Finding the share of Hg replaced by Zn that gives Hg3Te2S (P3m1) a chosen mean nearest-neighbour distance

For Hg3Te2S (P3m1), the mean nearest-neighbour distance should reach 2.59 Å, within 0.01 Å. The share of Hg replaced by Zn needed is found with PET-OMat-S in UPET. The choice is limited to 0, 11.1, 44.4, 77.8 and 100 %, since runs are possible only there.

The first result, at 100 %, is 2.52 Å. Too low at the end of the range: the first run leaves only one side to search. Running 44.4 % next gives 2.59 Å. That is close enough to 2.59 Å. The search needed two runs in all.